A band gap of 1.575 eV, within 0.060 eV, was sought among 9 crystals that contain tin by calculating one candidate at a time with PBEsol in Quantum ESPRESSO. The structures used had been relaxed beforehand with PBE.

The mean atomic mass of each candidate is already known and is listed below.

```
candidate    structure  mean atomic mass (u)
GeSn3O8           C2/m                 46.40
Zr2SnPbO6         Pmm2                 60.44
Ge3SnTe2Se2         Pm                 93.72
Ge5Sn            I-4m2                 80.31
Ge3SnTe2SeS         Pm                 87.85
ZnSnO3             R-3                 46.42
KAgSnF6          F-43m                 42.19
TlSn3N           Pm-3m                114.90
SiSnC2            P3m1                 42.70
```

In the search, use was made of the tendency, seen in earlier results for crystals that contain tin, of a higher mean atomic mass to go mostly with a smaller band gap.

1. First, GeSn3O8 was calculated, yielding a band gap of 0.549 eV.
2. This result is too low, so a candidate with a lower mean atomic mass was taken next: KAgSnF6, with a mean atomic mass of 42.19 u. It gave 1.634 eV.

Since the result corresponds to the target of 1.575 eV, this crystal was taken as the one sought.